We search 12 crystals that contain phosphorus for a formation energy of −0.4233 eV/atom, allowing a deviation of 0.0300 eV/atom. The calculations, one candidate at a time, use PET-OMat-S in UPET. From earlier calculations we know the volume per atom of each candidate, and these values are collected in the table that follows.

\begin{tabular}{lrr}
\hline
candidate & structure & volume per atom (Å³) \\
\hline
Al3GaP4 & P-43m & 20.884 \\
In6Sb5P & P-4m2 & 34.709 \\
Al2In2AsP3 & Cm & 24.053 \\
TaReMoP3 & Amm2 & 14.848 \\
Ga2InBi2P & P3m1 & 31.220 \\
Ga2In2AsP3 & R3m & 24.385 \\
In8As3P5 & Pm & 27.605 \\
Al2GaIn2P5 & R3m & 23.000 \\
Ca6SbPN2 & P4/mmm & 22.110 \\
In2AsP & R-3m & 22.467 \\
Ti2PBr & P-6m2 & 17.277 \\
Al6As5P & P3m1 & 23.081 \\
\hline
\end{tabular}

For crystals that contain phosphorus, earlier results suggest that a larger volume per atom mostly goes with a higher formation energy. This trend helps us decide which candidate to try next.

1. As a first candidate we take In8As3P5, which gives −0.2248 eV/atom.
2. The result lies above the target. Following the rule of thumb, we pick a crystal whose volume per atom is smaller, namely Ga2In2AsP3 (24.385 Å³), and obtain −0.2660 eV/atom.
3. Because the value is above the target, we look for a smaller volume per atom and take Ca6SbPN2 (22.110 Å³). Its result is −1.0782 eV/atom.
4. A straight line through the last two results puts the target at a volume per atom of about 23.944 Å³. Nearest remaining: Al2In2AsP3 (24.053 Å³), which gives −0.4026 eV/atom.

This matches the target of −0.4233 eV/atom, so the search stops after four runs.